## Search among silver-doped crystals for a target change in volume per atom

The task is to find which of 9 silver-doped crystals has a change in volume per atom of 1.9 %, within 0.1 %. The change in volume per atom is calculated for one candidate at a time, with PBE in the unnamed plane-wave code.

Earlier calculations give the distance to the site's neighbours for every candidate. They are listed below.

```
candidate	crystal structure	defect	mean distance to neighbours (Å)
Li3Al2Pd3	Pmm2	Ag-doped, cell of 32 atoms	2.7652
MgGeO3	R-3	Ag-doped, cell of 40 atoms	2.2669
Al2CoNi	Heusler	Ag-doped, cell of 32 atoms	2.6081
Ti3TaSi4	Pmmm	Ag-doped, cell of 32 atoms	2.8755
Mg2Zn3O5	R-3m	Ag-doped, cell of 40 atoms	2.2799
LuNi2B2C	I4/mmm	Ag-doped, cell of 30 atoms	2.2706
TiVSiGe	Pmm2	Ag-doped, cell of 32 atoms	2.8304
Al2Ir	P4/mmm	Ag-doped, cell of 24 atoms	2.6728
Hg5Te3Se2	R3m	Ag-doped, cell of 30 atoms	2.7579
```

For silver-doped crystals, earlier results link distance to the site's neighbours and change in volume per atom. A higher value of one mostly comes with a lower value of the other. The choice of candidates follows this.

A first calculation for Ag-doped MgGeO3 yields a change in volume per atom of 2.2 %. The result is too high. So the search turns to a larger distance to the site's neighbours. The choice is Ag-doped Mg2Zn3O5, at 2.2799 Å. Its result is 1.9 %. The tolerance is met. The search ends after two runs.